This search looks for a crystal with a minimum direct gap of 0.36 eV, within 0.03 eV, among 13 crystals that contain indium. Each candidate in turn gets a PBEsol+D3(BJ) calculation in GPAW 26.7.0. All calculations use structures relaxed beforehand with r2SCAN+D3(BJ). The mean atomic mass of each candidate is already known and appears in the table below.

```
candidate          mean atomic mass (u)
InSe (P-6m2)                       96.9
GaIn5Se4S2 (Cm)                    85.3
Ga2InTeSe2 (Cm)                    90.0
InSe (R3m)                         96.9
In4Se3S (P3m1)                     91.0
Ga3InSe4 (Cm)                      80.0
Ga4In4Se7S (P3m1)                  82.7
In2Ge4O11 (P-1)                    40.9
GaInS2 (P6_3mc)                    62.2
Ga3InS4 (P3m1)                     56.5
GaIn3Te4 (P3m1)                   115.6
In8Te2Se3S3 (Cm)                   94.2
GaIn3Se4 (P3m1)                    91.3
```

The search draws on earlier results for crystals that contain indium, which show that a higher mean atomic mass mostly comes with a smaller minimum direct gap.

First, we calculate In2Ge4O11 and obtain 1.05 eV. Too high, so we turn to Ga3InSe4, whose mean atomic mass of 80.0 u is higher. It gives 0.63 eV. The result lies above the target. We move to a higher mean atomic mass and take InSe (P-6m2) (96.9 u), which yields 0.30 eV. A straight line through the last two results puts the target at a mean atomic mass of about 93.8 u. Of the remaining candidates, In8Te2Se3S3 comes nearest (94.2 u) and gives 0.35 eV. This crystal is the one the search looks for, so the search ends here.